Target: a formation energy of -0.46 eV/atom, within 0.03 eV/atom. The candidates are 14 crystals that contain tin. Their formation energy is calculated one by one with PET-OMAD-S in UPET 0.3.1. For each candidate, the mean nearest-neighbour distance is known from previous calculations. The table collects these values.

| candidate | structure | mean nearest-neighbour distance (Å) |
|---|---|---|
| AgSn2Pb2 | Ccc2 | 2.889 |
| K2GeSnSb2 | P3m1 | 3.036 |
| SnSeS | Imma | 2.626 |
| InAgSn | Amm2 | 2.976 |
| YNbV5Sn6 | Cmm2 | 2.782 |
| Ag3Sn | Cu3Au type | 2.951 |
| Si6GeSn | P-42m | 2.400 |
| IrSn2 | fluorite | 2.744 |
| Si10GeSn4C | Pm | 2.310 |
| CaLi2HfSn4 | P4/mmm | 3.070 |
| SiSn8C | Imm2 | 2.600 |
| Si5Sn3 | P-43m | 2.465 |
| MgSnAs2 | R3m | 2.582 |
| Ge4SnPb5C2 | C2 | 2.507 |

The candidates are crystals that contain tin. For such crystals that contain tin, earlier results link a larger mean nearest-neighbour distance with a lower formation energy in most cases. The choice relies on this link.

1. Si5Sn3 is calculated first. Its formation energy is 0.13 eV/atom.
2. That is too high. The next candidate has a larger mean nearest-neighbour distance. It is AgSn2Pb2, with a mean nearest-neighbour distance of 2.889 Å. It gives 0.03 eV/atom.
3. The result is above the target. So a crystal with a larger mean nearest-neighbour distance comes next: CaLi2HfSn4, at 3.070 Å. It yields -0.46 eV/atom.

This crystal is the one sought. The search ends.